Target: a minimum direct gap of 3.323 eV, within 0.080 eV. Candidates: 13 films with (11-20) faces that contain selenium. I calculate them one by one with PBE, in VASP.

From previous calculations, the candidates have the following mean nearest-neighbour distances:

| candidate | crystal structure | film | mean nearest-neighbour distance (Å) |
|---|---|---|---|
| ZnSe(11-20) | wurtzite | 4.0 Å | 2.399 |
| La2Se2S(11-20) | P-6m2 | 7.0 Å | 2.805 |
| CdHgSeS(11-20) | – | 9 Å, S at the surface | 2.535 |
| Mg2SeS(11-20) | P3m1 | 10.3 Å | 2.464 |
| Pb2TeSe(11-20) | R-3m | 4.5 Å | 2.912 |
| Cd2HgSeS2(11-20) | P3m1 | 6.4 Å | 2.539 |
| Zn3Se2S(11-20) | P3m1 | 6.0 Å | 2.369 |
| ZnBeSe2(11-20) | P3m1 | 3.9 Å | 2.216 |
| Cd5Se4S(11-20) | R3m | 8.7 Å | 2.597 |
| YbTlSeS(11-20) | R3m | 8.4 Å | 2.738 |
| MgZn3SeS3(11-20) | R3m | 5.9 Å | 2.331 |
| Zn5SeS4(11-20) | R3m | 5.8 Å | 2.314 |
| Zn5Se4S(11-20) | R3m | 6.0 Å | 2.395 |

I rely on a trend seen in earlier results for films with (11-20) faces that contain selenium: a larger mean nearest-neighbour distance usually means a smaller minimum direct gap.

1. I begin with Zn5SeS4(11-20) and get a minimum direct gap of 2.306 eV.
2. That is below the target. Next is ZnBeSe2(11-20), with a smaller mean nearest-neighbour distance of 2.216 Å. Result: 3.366 eV.

That matches 3.323 eV, so the search ends here.